I searched for the biaxial strain in the (0001) plane at which the calculated minimum direct gap of Mo2TeSe2S (P3m1) equals 0.652 eV within 0.020 eV. All runs used PBEsol in FLEUR. The geometry of each crystal comes from a prior relaxation with PBE+D3(BJ). I could run the calculations only at the following settings: -1.6, -0.8, 0, +0.8 and +1.6 %.

The first run, at 0 %, gave 0.844 eV. The result lay above the target, and with only one run the direction was unclear. A run at -1.6 % gave 1.045 eV. From a straight line through the previous two runs, I estimated about +1.53 %. The nearest setting available was +1.6 %, where the value came out as 0.664 eV. Since this value lies within the tolerance, no further runs were needed, and the search took three runs in total.